The task is to identify which of 11 films that contain oxygen has an electron affinity of 2.930 eV, within 0.100 eV. The electron affinity is calculated for one candidate at a time with PBEsol in the unnamed code.

For each candidate, the mean nearest-neighbour distance is already known from previous calculations and is listed below.

```
candidate         crystal structure                     film  mean nearest-neighbour distance (Å)
ThZrTiO6(010)                    Cm                    5.8 Å                                 1.95
Si6SeO11(10-11)                   –  14 Å, Se at the surface                                 1.67
SiO2(10-11)                       –   14 Å, O at the surface                                 1.60
Li3AlGa2O6(010)                  Cm                    4.6 Å                                 1.77
Mg2ZnCdO4(11-20)               P3m1                    6.7 Å                                 1.94
Si6SO11(10-11)                    –   14 Å, S at the surface                                 1.65
SnO2(101)                    rutile                   13.3 Å                                 2.04
SrSnO3(001)                    Pnma                    5.7 Å                                 2.08
RbReO4(001)                  I4_1/a                   16.2 Å                                 1.93
AmRbO2F2(11-20)                R-3m                    6.3 Å                                 2.16
La2ScInO6(010)               P2_1/c                    5.7 Å                                 2.09
```

Within films that contain oxygen, earlier results show a smaller electron affinity for most of those with a larger mean nearest-neighbour distance. This serves as a guide in choosing among the candidates. For RbReO4(001), the first candidate, the calculated electron affinity is 3.270 eV. Since the result exceeds the target, the next candidate should have a larger mean nearest-neighbour distance. This is ThZrTiO6(010) (1.95 Å), which gives 2.832 eV. The search is therefore complete, with this crystal as the result after two runs.